### A target formation energy among crystals of 5 elements

Among 10 crystals of 5 elements, the task is to find a crystal whose formation energy is −0.550 eV/atom to within 0.100 eV/atom. The formation energy is calculated with PBE, in CP2K, candidate by candidate.

The candidates are listed below with their mean atomic mass, which is already known.

```json
[
  {"candidate": "LiY3TeSeS3", "structure": "P-6", "mean atomic mass (u)": 64.0},
  {"candidate": "ZrHfTiVO8", "structure": "Cmm2", "mean atomic mass (u)": 41.4},
  {"candidate": "GeSnSb2TeSe4", "structure": "Cm", "mean atomic mass (u)": 97.6},
  {"candidate": "Sr4Ti2NbSnO12", "structure": "I4/mmm", "mean atomic mass (u)": 42.5},
  {"candidate": "BaSrFeBiO6", "structure": "F-43m", "mean atomic mass (u)": 58.6},
  {"candidate": "SrHfTiSnO6", "structure": "F-43m", "mean atomic mass (u)": 52.9},
  {"candidate": "Ge2BiSbTeSe4", "structure": "Cm", "mean atomic mass (u)": 102.2},
  {"candidate": "BaZrHfSnO6", "structure": "R3m", "mean atomic mass (u)": 62.2},
  {"candidate": "CaHfSnPbO6", "structure": "Pmm2", "mean atomic mass (u)": 64.0},
  {"candidate": "TaNbW2S5O3", "structure": "Cm", "mean atomic mass (u)": 70.8}
]
```

For crystals of 5 elements, earlier data link a higher mean atomic mass to a higher formation energy in most cases, and this steers the selection. First comes SrHfTiSnO6. Its formation energy is −2.812 eV/atom. Below target. Next is Ge2BiSbTeSe4, whose mean atomic mass is higher, at 102.2 u. It returns −0.199 eV/atom. A straight line through the last two results puts the target at a mean atomic mass of about 95.6 u. Of those left, GeSnSb2TeSe4 comes nearest (97.6 u) and gives −0.213 eV/atom. As the value is above the target, TaNbW2S5O3 is chosen next for its lower mean atomic mass of 70.8 u. It yields −1.168 eV/atom. Search closed without a match. On the results so far and the rule guiding the search, the wanted crystal should have a mean atomic mass between 70.8 u and 97.6 u, but none of the untried candidates falls within that range. The nearest result was that of GeSnSb2TeSe4, at −0.213 eV/atom.